## Finding the pressure that gives AlAgTe2 (I-42d) a chosen volume per atom

For AlAgTe2 (I-42d) we are looking for the pressure that gives a volume per atom of 29.1 Å³, with a tolerance of 0.1 Å³. The calculations use PBEsol in VASP. Keep in mind that runs are possible only at 0, 1.5, 3 and 4.5 GPa, and at no other setting.

A first run at 0 GPa gives 29.9 Å³. The result is too high. It helps to recall that pressure lowers the volume per atom. Following that, we try 3 GPa, which gives 28.4 Å³. The linear estimate from the last two runs is about 1.6 GPa. We take 1.5 GPa, the nearest setting we have, which gives 29.1 Å³. Close enough, so no further runs are needed.

To keep track, this is the full list of runs, in the order they were done.

\begin{tabular}{lr}
\hline
pressure (GPa) & volume per atom (Å³) \\
\hline
0 & 29.9 \\
3 & 28.4 \\
1.5 & 29.1 \\
\hline
\end{tabular}